For ZnSnAsP (Pmm2), we search for the strain along [010] under uniaxial stress that gives a uniaxial stress of 0.93 GPa within 0.09 GPa. The runs use PET-OMat-S in UPET 0.3.1. Calculations are available only at -1, -0.5, +0.5 and +1 %.

The first run, at -0.5 %, gives -0.39 GPa. So far the value is too low. The next setting is +0.5 %, chosen because more stretching needs more tensile stress. It gives 0.54 GPa. The last two runs suggest, by a straight line, about +0.92 %. The closest setting we can use is +1 %. It yields 0.99 GPa. The target is reached within the tolerance. In total, three runs were made.